We now seek, among 9 films that contain antimony, a crystal with a band gap of 1.28 eV, allowing 0.07 eV. The band gap is obtained with PBE in VASP for one candidate after another.

The table below lists the mean nearest-neighbour distance of each candidate, as known from earlier calculations.

<table>
<tr><th>candidate</th><th>crystal structure</th><th>film</th><th>mean nearest-neighbour distance (Å)</th></tr>
<tr><td>AuSb2(001)</td><td>Pa-3</td><td>13.6 Å</td><td>2.77</td></tr>
<tr><td>BaCdSbF(100)</td><td>P4/nmm</td><td>7.0 Å</td><td>2.71</td></tr>
<tr><td>PbSbAsO6(11-20)</td><td>P312</td><td>10.4 Å</td><td>1.93</td></tr>
<tr><td>CuSbS2(010)</td><td>Pnma</td><td>9.6 Å</td><td>2.31</td></tr>
<tr><td>CaCdSb4(010)</td><td>–</td><td>9 Å, Cd at the surface</td><td>2.93</td></tr>
<tr><td>Li3Sb(110)</td><td>Fm-3m</td><td>13.9 Å</td><td>2.75</td></tr>
<tr><td>In3SbAsN(11-20)</td><td>P3m1</td><td>4.2 Å</td><td>2.41</td></tr>
<tr><td>NaSbO3(10-11)</td><td>R-3</td><td>13.5 Å</td><td>2.06</td></tr>
<tr><td>Ga4InSb5(11-20)</td><td>R3m</td><td>6.7 Å</td><td>2.71</td></tr>
</table>

In earlier results for films that contain antimony, the crystals whose mean nearest-neighbour distance is larger mostly have a band gap that is smaller. This trend guides the choice. First we calculate PbSbAsO6(11-20), which gives 2.45 eV. To bring the value down, we move to a larger mean nearest-neighbour distance and take In3SbAsN(11-20), at 2.41 Å. The calculation gives 1.25 eV. This crystal satisfies the search, which ends here after two runs.